At which pressure does the mean nearest-neighbour distance of LaAgO2 (P6_3/mmc) reach 2.09 Å, within 0.01 Å? Calculations with PBE in VASP 6.6.1 answer this. Sampling is restricted to 0, 5, 10 and 20 GPa, with nothing in between.

First run: 0 GPa, giving 2.15 Å. The value so far is too high. Since pressure usually brings the atoms closer together, the next run moves to 5 GPa, which gives 2.12 Å.

Drawing a straight line through the last two points puts the target near 10.0 GPa, so 10 GPa comes next and gives 2.09 Å. The target of 2.09 Å is met within the tolerance, and the search is complete after three runs.